How the biaxial strain in the (0001) plane can be chosen to give TaNb3C3 (R3m) a set density

For TaNb3C3 (R3m), we look for the biaxial strain in the (0001) plane that brings the density to 9.326 g/cm³, allowing a deviation of 0.010 g/cm³, and we do so by running r2SCAN calculations in the unnamed plane-wave code. Here the choice is limited: a run can be performed at 0, +0.5, +1 and +1.5 %, and at no other setting.

Starting at +1.5 %, we obtain 9.258 g/cm³. So far the result is too low. Physics tells us that stretching a crystal usually lowers its density, and following that hint we move to +1 %, where the value comes out at 9.320 g/cm³. Since this is within the tolerance of the target, the search ends at this point.